## Searching crystals of three elements for a target minimum direct gap

Among 11 crystals of three elements, which one comes to a minimum direct gap of 5.0 eV, within 0.2 eV? To find out, r2SCAN calculations are run in VASP 6.6.1, one crystal at a time. All structures used here come from an earlier relaxation with PBEsol.

We already have the mean atomic mass for all candidates, as listed here.

\begin{tabular}{lr}
\hline
candidate & mean atomic mass (u) \\
\hline
AlIn4Sb5 (R3m) & 109.51 \\
ZnPtF6 (R-3) & 46.81 \\
ZrTiO4 (P2\_1/m) & 33.85 \\
TiSi3O8 (C2) & 21.68 \\
KNbO3 (Amm2) & 36.00 \\
Zn2In2O5 (P6\_3/mmc) & 48.93 \\
AlIn4As5 (I-4m2) & 86.09 \\
Ba2Hf7S16 (R-3) & 81.48 \\
CaMg2Sb2 (P-3m1) & 66.44 \\
HfGeO4 (F-43m) & 52.52 \\
Y2Ga5N7 (R-3m) & 44.61 \\
\hline
\end{tabular}

In previous results for crystals of three elements, the minimum direct gap is mostly smaller when the mean atomic mass is higher. That trend guides which candidate to try. We start with Ba2Hf7S16. Its minimum direct gap comes out as 2.1 eV. Too low, so a lower mean atomic mass is wanted next. ZrTiO4, with 33.85 u, gives 3.3 eV. Since the value lies below the target, we take TiSi3O8, whose mean atomic mass is lower at 21.68 u. Its result is 5.1 eV. That matches the target 5.0 eV within the tolerance, and the search ends after three runs.